For HfB2 (P6/mmm), the question is which share of Hf replaced by Nb gives a linear thermal expansion coefficient at 300 K of 5.46 ×10⁻⁶/K, with a tolerance of 0.04 ×10⁻⁶/K. The runs use PBEsol in VASP. Calculations are available only at 0, 25, 50, 75 and 100 %.

The calculation at 50 %, the first in the series, gives 5.37 ×10⁻⁶/K. That is too low. To find out which way the value moves, a second run is made at 100 %, and it gives 5.66 ×10⁻⁶/K.

Drawing a straight line through the last two results puts the target near 66 %. The run is made at 75 %, the nearest available setting, and gives 5.48 ×10⁻⁶/K. That is close enough to the target of 5.46 ×10⁻⁶/K, and the search stops here.